Target: a shear modulus of 20.4 GPa, with a tolerance of 3.0 GPa, from a pool of 16 crystals of three elements. We calculate candidates one by one with PET-OMAD-S in UPET.

Earlier calculations provide the mean nearest-neighbour distance for every candidate, listed in the following table.

```
candidate     structure  mean nearest-neighbour distance (Å)
TiNbC2            P-6m2                                 2.10
ZnGa2Se4            I-4                                 2.43
ZrZnAg2         Heusler                                 2.81
CaMg10Cd         P6/mmm                                 3.06
Cu2HgBr4          I-42m                                 2.45
HfIrSb     half-Heusler                                 2.72
BaZrSe3            Pnma                                 2.76
In5AsP4              Cm                                 2.55
LaPbS2           P4/mmm                                 2.93
Pd4Si3Ge             Pm                                 2.45
W2SiGe3            Amm2                                 2.65
Ta2Nb2C3            R3m                                 2.18
Sc4Se3S           Pm-3m                                 2.67
InRuPb             Imma                                 2.78
KHgS               C2/m                                 2.81
Li2GaAu           F-43m                                 2.66
```

In earlier results for crystals of three elements, the shear modulus was mostly lower where the mean nearest-neighbour distance was larger. This tells us which candidate to try next.

First up is InRuPb, which gives 35.9 GPa. Above the target, so a larger mean nearest-neighbour distance is next: LaPbS2 with 2.93 Å. Result: 19.4 GPa. That matches the target 20.4 GPa within the tolerance, so this is the crystal we wanted.